The task is to find which of 10 crystals that contain cadmium reaches a band gap of 2.343 eV ±0.100 eV. Candidates are run one by one with B3LYP in VASP. The crystal structures used here were relaxed with PBEsol first. For all candidates the mean atomic mass is known already:

```
candidate          mean atomic mass (u)
In2CdS4 (spinel)                  67.18
Al2CdS4 (spinel)                  42.09
CsCdCl3 (R-3m)                    70.33
Rb2CdICl3 (Immm)                  73.80
Cd3Te2Se (I-4m2)                 111.90
Cd2SnPb2S5 (R3m)                  91.82
Sc2CdS4 (spinel)                  47.22
Mg2CdTe2Se (P3m1)                 82.53
Cd2SnPb2Te5 (R3m)                139.59
Ga2CdS4 (spinel)                  54.30
```

Among crystals that contain cadmium, those with a higher mean atomic mass have mostly had a smaller band gap in earlier results. That guides which candidate to try.

The first candidate is Cd2SnPb2S5, with a band gap of 1.506 eV.

Too low. A lower mean atomic mass should help, so the next candidate is Rb2CdICl3, with a mean atomic mass of 73.80 u. It gives 3.906 eV.

By a linear estimate the target needs a mean atomic mass of about 85.54 u. I ran Mg2CdTe2Se (82.53 u), the nearest remaining, and got 2.384 eV.

It matches 2.343 eV, which ends the search after three runs.